The target is a formation energy of -0.88 eV/atom, within 0.03 eV/atom, among 11 crystals that contain phosphorus. Each candidate is calculated separately with SevenNet-l3i5 in SevenNet 0.13.0.

Earlier calculations give the volume per atom of each candidate:

| candidate | volume per atom (Å³) |
|---|---|
| In2AsP (P3m1) | 28.045 |
| AlIn3P4 (I-42m) | 25.058 |
| AlGaInP3 (P3m1) | 22.532 |
| SrSnP (P4/nmm) | 29.087 |
| HfMoP2 (P-3m1) | 16.570 |
| NbP (I4_1md) | 16.125 |
| In3AgP2Te2 (P-4m2) | 30.515 |
| Mg4Cr4P4BrCl3 (Imm2) | 23.632 |
| Lu2TaPO8 (Cm) | 11.464 |
| Al2AsP (R3m) | 22.011 |
| Mo3AsP2 (R32) | 15.235 |

Earlier results for crystals that contain phosphorus show that those with a larger volume per atom mostly have a higher formation energy. This guides the choice. Calculated first, AlGaInP3 gives -0.41 eV/atom. This is more than the target, which points toward a smaller volume per atom. HfMoP2, with 16.570 Å³, gives -0.90 eV/atom. This is the crystal that was looked for, and the search ends.